I ask at which share of Se replaced by Te the band gap of Pt3Se4S2 (single layer) reaches 1.57 eV, within 0.06 eV, and answer this with HSE06 calculations in VASP. All structures were relaxed with r2SCAN prior to the calculations reported here. Only the settings 0, 25, 50, 75 and 100 % could be computed, so the answer has to be chosen from among them.

The initial run at 100 % gives a value of 0.87 eV.

My first result, obtained at one limit of the settings, was below the target. With only one direction left to explore, I ran 50 % next and obtained 1.29 eV.

A straight line through the last two runs reaches the target at about 17 %. The nearest available setting is 25 %, which gives 1.54 eV.

This matches the target of 1.57 eV within the tolerance, so I stopped the search after three runs.